I searched for the pressure that gave ZnCd2Te3 (I-4m2) a lattice parameter c of 19.07 Å within 0.02 Å, calculating each setting with SevenNet-0+D3(BJ) in SevenNet. Only the settings 0, 1, 2, 3 and 4 GPa were available for runs, so I could not check anything in between.

The starting point was 0 GPa, and the run there gave 19.30 Å.

Since pressure usually shortens the lattice parameters and the current value was too high, the next run went to 2 GPa. That run gave 19.08 Å.

That matched the target of 19.07 Å within the tolerance, so I stopped.